The aim was to find the strain along [001] under uniaxial stress that brings the mean nearest-neighbour distance of VPt (Pmma) to 2.6506 Å, within 0.0007 Å. The calculations used PBEsol in the unnamed code. The accessible settings are restricted to 0, +1.5, +3 and +4.5 %.

The first run, at +4.5 %, gave 2.6355 Å. At the end of the range, the first run fell short of the target. This leaves only settings on one side as candidates. We therefore turn to +3 %. It gives 2.6403 Å.

A straight line through the last two runs reaches the target at about -0.2 %. The nearest available setting is 0 %, which gave 2.6503 Å. This lies within the tolerance of the target value. No further runs are needed.